For NaScO2 (R-3m), the biaxial strain in the (0001) plane is varied until the mean nearest-neighbour distance is within 0.0020 Å of 2.2493 Å. The runs use PET-OMat-S in UPET 0.3.1. The available settings are limited to -1, 0, +1 and +2 %.

A first run at 0 % yields 2.2255 Å. The next run uses +1 % and gives 2.2367 Å. It was chosen because the value so far is too low and stretching a crystal usually moves its atoms apart. The last two runs define a straight line that meets the target at about +2.1 %. Running at the nearest available setting, +2 %, gives 2.2481 Å. This run is within the tolerance. No further settings are tried.